Crystals of four elements: search for a set transverse speed of sound

Calculations with MACE-MPA-0 in MACE 0.3.16 were made for one candidate after another, to find among 14 crystals of four elements one with a transverse speed of sound of 1.51 km/s within 0.10 km/s.

For all candidates, the mean atomic mass had been known in advance:

<table>
<tr><th>candidate</th><th>structure</th><th>mean atomic mass (u)</th></tr>
<tr><td>Cd6TeSe4S</td><td>Cm</td><td>95.8</td></tr>
<tr><td>K2TaBiO6</td><td>Amm2</td><td>56.4</td></tr>
<tr><td>FeNi2TeO6</td><td>R3</td><td>39.7</td></tr>
<tr><td>Co2Pt2Si3Ge</td><td>Pm</td><td>83.1</td></tr>
<tr><td>Sr2YInSe5</td><td>Cmc2_1</td><td>86.0</td></tr>
<tr><td>V2CoRuSi2</td><td>Pmn2_1</td><td>53.0</td></tr>
<tr><td>LaYAl2O6</td><td>Imm2</td><td>37.8</td></tr>
<tr><td>Al2Ni2Cu3Pt3</td><td>Pm</td><td>94.7</td></tr>
<tr><td>Sc2AlInO6</td><td>P-6m2</td><td>32.8</td></tr>
<tr><td>SrSn2PbO6</td><td>P4/mmm</td><td>62.8</td></tr>
<tr><td>Sr2HfRuO6</td><td>P4/mmm</td><td>55.1</td></tr>
<tr><td>LaTi2AgO6</td><td>P4/mmm</td><td>43.9</td></tr>
<tr><td>CdPb3Te2Se2</td><td>P2_1/m</td><td>143.4</td></tr>
<tr><td>ScAl4Ga3N8</td><td>Cm</td><td>29.6</td></tr>
</table>

Among crystals of four elements, a higher mean atomic mass had mostly gone with a lower transverse speed of sound in earlier results, and the candidates were chosen accordingly.

The first candidate was Sr2HfRuO6, with a transverse speed of sound of 3.39 km/s. Since the value was above the target, the search moved to a higher mean atomic mass with Cd6TeSe4S, at 95.8 u, which gave 1.62 km/s. This was too high, so a crystal with a higher mean atomic mass came next: CdPb3Te2Se2, with 143.4 u. It gave 1.48 km/s. This was the crystal that had been looked for, and the search ended.